## Search among crystals that contain boron for a given effective electron mass

Which of 16 crystals that contain boron has an effective electron mass of 0.57 mₑ, within 0.05 mₑ? The effective electron mass is calculated with r2SCAN in VASP, one candidate at a time.

Candidates and their minimum direct gap, known from earlier calculations:

| candidate | structure | minimum direct gap (eV) |
|---|---|---|
| ScAl2B5N8 | Cm | 3.219 |
| B3As2N | Imm2 | 0.922 |
| YScB2O6 | R-3 | 5.168 |
| BN | wurtzite | 8.957 |
| Ga2B3N5 | Cm | 4.191 |
| Sc2BN3 | P6_3mc | 2.673 |
| GaBP2 | P-4m2 | 0.996 |
| Zn2AgBO4 | I-42m | 1.806 |
| NaCaBO3 | C2/c | 3.942 |
| Al2BAsP2 | I-4m2 | 1.131 |
| AlInBN3 | P3m1 | 1.415 |
| YScBN3 | Imm2 | 1.149 |
| SrGaBO4 | Pnma | 4.424 |
| Sc3AlB2N6 | Cm | 2.602 |
| B3SbAs2 | Imm2 | 1.569 |
| MgB2H8 | P4_2nm | 5.824 |

Guide for crystals that contain boron, from earlier results: a larger minimum direct gap mostly comes with a larger effective electron mass.

1. Sc2BN3 is run first and yields 0.35 mₑ.
2. The result falls short, so the search moves to a larger minimum direct gap: NaCaBO3 (3.942 eV) yields 0.53 mₑ.

With this result the search is complete: this crystal meets 0.57 mₑ.